To find an effective electron mass of 0.29 mₑ, within 0.02 mₑ, among 10 crystals that contain silicon, I ran SCAN calculations in VASP 6.6.1 for one candidate after another. Before these calculations, the structures were relaxed with a different method, PBEsol.

The minimum direct gap of each candidate is known from earlier calculations and is listed below.

```
candidate,structure,minimum direct gap (eV)
SiGePb2O8,Pm,0.41
Si2CO6,C222,6.55
Si5GeC6,P3m1,3.52
Si3CO8,C2/m,3.60
Zr5SiN8,F-43m,1.28
SiGeO4,P6_3,5.06
TiSi2SnO8,P-4m2,4.22
SiCO4,P2_1,7.03
Si2PbN4,Cc,1.42
Si2PbN4,P2_1/m,1.24
```

The choice of the next candidate is guided by earlier results for crystals that contain silicon, in which a larger minimum direct gap mostly coincided with a larger effective electron mass.

The calculation for TiSi2SnO8, the first candidate, gives 1.09 mₑ.

The value is too high. Moving to a smaller minimum direct gap, the next candidate was Si2PbN4 (P2_1/m), with 1.24 eV, and it gave 0.40 mₑ.

A linear estimate from the last two points places the target near a minimum direct gap of 0.76 eV. The closest remaining candidate is SiGePb2O8, at 0.41 eV, which yielded 0.28 mₑ.

The search ends with SiGePb2O8, whose result of 0.28 mₑ meets the target.